Using PET-OMat-S in UPET, the biaxial strain in the (110) plane was adjusted from run to run to bring the lattice thermal conductivity at 300 K of Mg2NF (I4_1/amd) to 13.1 W/(m K), within 0.1 W/(m K). The available settings are limited to -2, -1, 0, +1 and +2 %.

Run 1 is at +2 % and gives 10.8 W/(m K). An undershoot at the very first run, which used the outermost setting, leaves a single direction open. Moving one step in that direction, to +1 %, gives 11.8 W/(m K). A straight line through the last two runs reaches the target at about -0.3 %. The nearest available setting is 0 %, which gives 12.7 W/(m K). The direction was correct but the step too short. A run at -1 % returns 13.2 W/(m K). The value is accepted, being within the tolerance, and the search ends. Between the runs, an interpolated estimate for exactly 13.1 W/(m K) is -0.80 %.